Calculations with PBEsol in VASP determine the pressure that brings the volume per atom of ZnSn2Pb3S6 (P4mm) to 23.49 Å³ within 0.04 Å³. Of all settings, only 0, 0.5, 1 and 1.5 GPa can be used for runs.

First run at 0 GPa gives 23.84 Å³.

1 GPa comes next, because the value is too high and pressure lowers the volume per atom. It yields 23.39 Å³.

The target lies between the results at 0 GPa and 1 GPa, so next 0.5 GPa: 23.60 Å³.

Neither 0.5 GPa nor 1 GPa, the two settings whose results enclose 23.49 Å³, is within tolerance. 1 GPa is closer, giving 23.39 Å³. A straight line between them places the target at approximately 0.76 GPa.